The aim is a shear modulus of 20.10 GPa, within 1.00 GPa, among 14 crystals that contain arsenic. Each candidate gets its own PBE calculation in the unnamed code.

From earlier runs, the volume per atom of each candidate is as follows.

| candidate | structure | volume per atom (Å³) |
|---|---|---|
| Ga5As2P3 | R3m | 21.960 |
| In3Sb2As | P3m1 | 34.189 |
| AlIn7As2P6 | C2 | 26.365 |
| Al4SbAsP2 | Pm | 23.661 |
| Al2SbAs | P-4m2 | 26.701 |
| Al2GaSb2As | P3m1 | 27.793 |
| K4Na2Al2AsP3 | Cm | 26.333 |
| AlIn5SbAs3P2 | P1 | 28.416 |
| Al3Ga3Sb2As4 | Cm | 25.620 |
| MgTl2As2 | R-3m | 27.818 |
| Al6As3P2N | P31m | 19.849 |
| Ga3In2As5 | C2 | 25.930 |
| AlGa2InAs4 | Cm | 25.025 |
| CaMg2AsN | C2/m | 21.683 |

Among crystals that contain arsenic, a larger volume per atom has mostly gone with a lower shear modulus in earlier results, so the choice is made with that in mind.

1. The search starts with Al2GaSb2As, whose shear modulus comes out at 31.52 GPa.
2. The result lies above the target, so the search moves to a larger volume per atom. In3Sb2As, at 34.189 Å³, gives 19.83 GPa.

Found it. This crystal meets the tolerance after two runs.